We are looking for a crystal among 10 crystals that contain titanium whose formation energy is -0.2614 eV/atom, to within 0.0600 eV/atom. Each candidate is calculated with LDA in CP2K, one after the other. The table below lists the mean nearest-neighbour distance of each candidate, taken from earlier calculations.

<table>
<tr><th>candidate</th><th>mean nearest-neighbour distance (Å)</th></tr>
<tr><td>Ti2SeS3 (Cm)</td><td>2.407</td></tr>
<tr><td>TiCoAs (half-Heusler)</td><td>2.378</td></tr>
<tr><td>Zr3TiSe8 (P-43m)</td><td>2.580</td></tr>
<tr><td>TiFeO3 (R3c)</td><td>1.907</td></tr>
<tr><td>TiCdNiTe4 (R3m)</td><td>2.704</td></tr>
<tr><td>ZrTi2O (Cmmm)</td><td>2.108</td></tr>
<tr><td>CsTi2PC (P4mm)</td><td>2.351</td></tr>
<tr><td>Ti2As3P2Br3 (Cm)</td><td>2.357</td></tr>
<tr><td>TiGe3O6 (P4/mmm)</td><td>2.005</td></tr>
<tr><td>TiSi2 (Fddd)</td><td>2.505</td></tr>
</table>

For crystals that contain titanium, previous results suggest that the mean nearest-neighbour distance and the formation energy tend to rise together: a larger mean nearest-neighbour distance mostly means a higher formation energy. The search makes use of this.

The first candidate is Zr3TiSe8, and its formation energy comes out as -1.0705 eV/atom.

Too low. We therefore moved to a larger mean nearest-neighbour distance and took TiCdNiTe4, with 2.704 Å. It yields -0.2400 eV/atom.

With this value inside the tolerance, the search is complete and this crystal is the answer.